### Finding the strain along [001] under uniaxial stress that gives Ba2TaRuO6 (Fm-3m) a prescribed volume per atom

At what strain along [001] under uniaxial stress does the volume per atom of Ba2TaRuO6 (Fm-3m) come to 13.67 Å³? A result within 0.01 Å³ is accepted, and each run is made with PET-OMat-S in UPET 0.3.1. It is assumed that runs are possible at 0, +1, +2 and +3 % and at no other settings.

At +3 %, the calculation yields 13.87 Å³. The next setting is fixed by the observation that stretching a crystal usually gives it more volume. As the present value is too high, the run is made at +2 %. It gives 13.80 Å³. A straight line through the last two runs reaches the target at about +0.1 %. The nearest available setting is 0 %, which gives 13.67 Å³. This is within the tolerance, and the search is ended.